### Choosing the biaxial strain in the (0001) plane for Si4SnC5 (P3m1) to reach a set band gap

The target is a band gap of 0.58 eV for Si4SnC5 (P3m1), to within 0.01 eV. Runs with PBEsol in VASP 6.6.1 at different values of the biaxial strain in the (0001) plane are used to locate it. Only the settings -0.8, 0, +0.8 and +1.6 % were available for the runs.

We begin at 0 %, which yields 0.50 eV.

Because the value lies below the target and the direction is not yet known, we add a run at +0.8 %. It yields 0.58 eV.

That meets the target: at +0.8 %, the value is 0.58 eV.